Finding a target longitudinal speed of sound among crystals that contain zinc

Goal: which of 10 crystals that contain zinc has a longitudinal speed of sound of 5.4 km/s, within 0.1 km/s? Longitudinal speed of sound calculated one candidate at a time, with PBEsol in the unnamed code.

Candidates and their mean atomic mass, known in advance:

| candidate | structure | mean atomic mass (u) |
|---|---|---|
| Zn3CdO4 | P-4m2 | 46.6 |
| HfZnO3 | R-3 | 58.4 |
| ZnO | wurtzite | 40.7 |
| Zn3Al3Sb2AsSe3 | Cm | 69.4 |
| Zn3HgSeS3 | P3m1 | 71.5 |
| LiZn | Fd-3m | 36.2 |
| ZnGaCuIr | I-4m2 | 97.7 |
| ZnBeS2 | Pmc2_1 | 34.6 |
| NaZnAs | P4/nmm | 54.4 |
| ZnBeTe2 | Pmc2_1 | 82.4 |

Among crystals that contain zinc, earlier results link a higher mean atomic mass to a lower longitudinal speed of sound in most cases. The choice follows this. Run 1 is ZnBeTe2. Its longitudinal speed of sound comes out at 4.2 km/s. Too low a result points to a lower mean atomic mass, and NaZnAs, at 54.4 u, is calculated next, yielding 4.0 km/s. NaZnAs does not follow the rule. Other factors besides mean atomic mass matter. Going on. Under target, so lower mean atomic mass next. Candidate ZnBeS2, mean atomic mass 34.6 u. Result: 6.5 km/s. Linear estimate for mean atomic mass: 43.3 u. ZnO is closest among those left, with 40.7 u. Value 5.9 km/s. Linear estimate: mean atomic mass near 45.8 u. Nearest remaining candidate is Zn3CdO4, at 46.6 u. Got 5.4 km/s. So this crystal meets the target of 5.4 km/s. Search finished after five runs.